Using r2SCAN in VASP, we look for the biaxial strain in the (010) plane at which WMoAs2P2 (Cm) reaches a volume per atom of 16.20 Å³, allowing 0.02 Å³ either way. The available settings are 0, +0.75, +1.5 and +2.25 %, and no others can be run.

Our first run is at 0 %, with a result of 15.86 Å³. Running +0.75 % next gives 16.02 Å³. The choice of side comes from the fact that stretching a crystal usually gives it more volume, and the value before it was too low. The last two runs, joined by a straight line, point to about +1.59 %. So we take +1.5 %, the closest available setting, which gives 16.19 Å³. With that, the result is inside the tolerance and no further runs are needed.